So here's the problem: for SnS2 (Fd-3m), what share of S replaced by Se gives a Poisson's ratio of 0.234, to within 0.001? We'll work it out with PBE calculations in the unnamed plane-wave code. Runs exist for 0, 25, 50, 87.5 and 100 %. Those are the only settings we can pick from.

Starting at 0 %, the result is 0.231.

So the opening run was at the edge of the range, and it gave too low a value. There is no room to go further out, which means every remaining candidate is on one side. We take 25 % next and get 0.235. This result is within the tolerance, which ends the search.